**Locating a crystal of required density among crystals that contain sulfur**

Problem: from 13 crystals that contain sulfur, find a crystal with a density of 3.050 g/cm³ (tolerance 0.100 g/cm³). The density is computed with r2SCAN in the unnamed plane-wave code for one candidate at a time. The mean atomic mass of each candidate is already known and listed below.

| candidate | structure | mean atomic mass (u) |
|---|---|---|
| MgZn4S5 | R3m | 44.6 |
| MgAg2SnTe3S | Cc | 96.7 |
| Al2TeS2 | I4_1md | 49.1 |
| BeAg2SnS4 | I-4 | 59.0 |
| CuAg2C3S3N3 | Cm | 37.8 |
| Li2Pt3SN8 | R-3m | 53.1 |
| ZrHfSi2SeS | Imm2 | 72.8 |
| Mg2PbSe2S | P-3m1 | 74.3 |
| ZrTiS4 | P-4m2 | 44.6 |
| LiAlS2 | I-42d | 24.5 |
| Mg4Zn2Te3S3 | Cm | 58.9 |
| Ni3S2 | R32 | 48.0 |
| V3GeS8 | Immm | 40.2 |

Among crystals that contain sulfur, earlier results show a common trend: the higher the mean atomic mass, the higher the density, in most cases. This trend directs the search. The first candidate is MgAg2SnTe3S. Its density comes out as 5.199 g/cm³. The result is above the target. The next candidate should have a lower mean atomic mass, and ZrHfSi2SeS (mean atomic mass 72.8 u) gives 6.751 g/cm³. The result for ZrHfSi2SeS departs from the expected trend and takes the value away from the target, so the mean atomic mass cannot be all that matters. The search continues. Since the value exceeds the target, we turn to a crystal with a lower mean atomic mass, CuAg2C3S3N3 (37.8 u). Its result is 3.058 g/cm³. Its result lies within the tolerance, so this is the crystal that was looked for.